The search covers 14 crystals of three elements and looks for a Debye temperature of 392.21 K, allowing 20.00 K. Candidates are calculated singly with PET-OMAD-S, using UPET.

The following table gives the mean nearest-neighbour distance of the candidates, taken from calculations made earlier.

| candidate | mean nearest-neighbour distance (Å) |
|---|---|
| K2AuSb (Cmcm) | 3.087 |
| CaWO3 (cubic perovskite) | 2.131 |
| TaMo3N4 (P2/m) | 2.174 |
| Li2InRh (F-43m) | 2.696 |
| KMgH3 (cubic perovskite) | 2.153 |
| HgCdSe2 (R3m) | 2.640 |
| TiAl2Ru3 (P4/mmm) | 2.591 |
| In2AsP (R3m) | 2.569 |
| TiTaAg2 (P-6m2) | 2.801 |
| GaIn3As4 (P-43m) | 2.540 |
| ZrSnS4 (Imma) | 2.550 |
| GeSn6C5 (Pmm2) | 2.219 |
| KCdSb (P4/nmm) | 3.140 |
| Zn3CdO4 (Pm-3m) | 2.203 |

In earlier results for crystals of three elements, crystals whose mean nearest-neighbour distance is larger mostly have a Debye temperature that is lower, which serves as a guide for the selection.

The search starts with KMgH3, and the calculation gives 599.39 K. Since the result lies above the target, a crystal with a larger mean nearest-neighbour distance is taken next: In2AsP, at 2.569 Å, which gives 256.60 K. With the last result too low, GeSn6C5 is chosen next for its smaller mean nearest-neighbour distance of 2.219 Å. Its calculation gives 397.15 K. This crystal satisfies the target within the tolerance, which ends the search after three runs.